## Reaching a target distance to the site's neighbours in Be2Cu (cubic Laves) by varying the share of Cu replaced by Pd

The question: at which share of Cu replaced by Pd does the distance to the site's neighbours of Be2Cu (cubic Laves) reach 2.5283 Å, within 0.0020 Å? Calculations with MACE-MPA-0 in MACE 0.3.16 answer it. Runs are available only at 0, 6.25, 12.5 and 25 %.

We begin at 25 %. The result is 2.5336 Å.

The first run used an extreme setting. Its value is too high. Only settings on one side remain. The next run uses 12.5 %. It gives 2.5238 Å.

The search ends without a match. Settings 12.5 % and 25 % sit next to each other. Their results enclose 2.5283 Å. Neither is close enough. The best run is 12.5 %, giving 2.5238 Å. A linear estimate places the target at about 18.2 %.